# WMoO6 (Imma): finding the biaxial strain in the (001) plane that gives a wanted volume per atom

We looked for the biaxial strain in the (001) plane at which the volume per atom of WMoO6 (Imma) comes to 14.491 Å³, allowing a tolerance of 0.030 Å³. Each run used PET-MAD-S 1.6 in UPET 0.3.1. Calculations are available only at the following settings: -1.5, 0, +1.5 and +3 %.

A first calculation at 0 % yields 14.079 Å³. The value so far is too low. Since stretching a crystal usually gives it more volume, the next setting to try is +3 %, which gives 14.497 Å³. That is close enough to the target of 14.491 Å³, and the search ends. Interpolation between the runs gives about +2.96 % as the setting for exactly 14.491 Å³.